This section searches 13 crystals of three elements for a crystal with an electronic permittivity of 5.73, allowing a deviation of 0.10. Calculations with PBEsol in VASP are carried out for one candidate after another. From earlier calculations, the band gap is known for every candidate. The values are shown below.

| candidate | band gap (eV) |
|---|---|
| Lu2Ti2O7 (Fd-3m) | 2.52 |
| Sr3CaSe4 (Pm-3m) | 1.99 |
| TiGeO4 (P6_3mc) | 4.36 |
| NbGaO4 (Cmmm) | 1.57 |
| K2AgI3 (P-3m1) | 2.40 |
| Ca2ZrO4 (I4/mmm) | 3.00 |
| Ba2SrO3 (Cmcm) | 2.56 |
| MgHfN2 (I-42d) | 2.43 |
| ZrSO (P-4m2) | 1.35 |
| Cs4H3F (Pm-3m) | 1.97 |
| Ta2CdO6 (C2/m) | 3.67 |
| GaAlN2 (P4/mmm) | 1.04 |
| LiH2N (I-4) | 3.24 |

Among crystals of three elements, a larger band gap has mostly gone with a lower electronic permittivity in earlier results, and the search makes use of this.

1. The first calculation is made for LiH2N and yields 2.84.
2. This is too low, so the next candidate should have a smaller band gap: ZrSO, with 1.35 eV. It gives 7.34.
3. From the last two results, a linear estimate puts the target at a band gap of about 2.03 eV. The best match among the remaining candidates is Sr3CaSe4, with 1.99 eV. It gives 5.53.
4. Drawing a straight line through the two most recent results points to a band gap near 1.92 eV. Among the crystals left, Cs4H3F, at 1.97 eV, is nearest, and its result is 3.13.
5. Contrary to the rule of thumb, Cs4H3F gives a value further from the target. This shows that the band gap does not decide the outcome alone, and the search goes on. Because the last result is too low, the search moves to a crystal with a smaller band gap, namely NbGaO4 (1.57 eV). The result is 5.66.

Since this result is within the tolerance of the target value, the search among the candidates is complete.